The question here is at which biaxial strain in the (100) plane the volume per atom of Pd2SiGe (Pmn2_1) reaches 15.906 Å³, within 0.008 Å³. We answer it with PET-OMat-S calculations in UPET. The available settings for this search are -2, -1, 0, +1 and +2 %, so the answer has to be taken from these alone.

At 0 %, the starting point, the result is 15.836 Å³.
Because stretching a crystal usually gives it more volume, a result that is too low tells us which side of the range to try next. We therefore choose +1 % and obtain 15.887 Å³.
That moved in the right direction, though not far enough. Continuing to +2 % gives 15.928 Å³.
No available setting meets the tolerance. The neighbouring settings +1 % and +2 % give results on either side of the target of 15.906 Å³, but neither is close enough. The closer of the two is +1 %, at 15.887 Å³. A straight line between the two results reaches the target at about +1.5 %.